At what biaxial strain in the (100) plane does the volume per atom of Cu3SbS4 (I-42m) come to 19.58 Å³, within 0.02 Å³? Calculations with r2SCAN+SOC in the unnamed plane-wave code answer this. The available settings are limited to 0, +0.8, +1.6 and +2.4 %.

Starting at +2.4 %, the result is 19.68 Å³. Our current value is too high, and stretching a crystal usually gives it more volume. The search therefore moves to +0.8 %, which gives 19.47 Å³.

A straight line through the last two runs reaches the target at about +1.64 %. The nearest setting available is +1.6 %, which gives 19.58 Å³. This is close enough to the target, and no further runs are needed.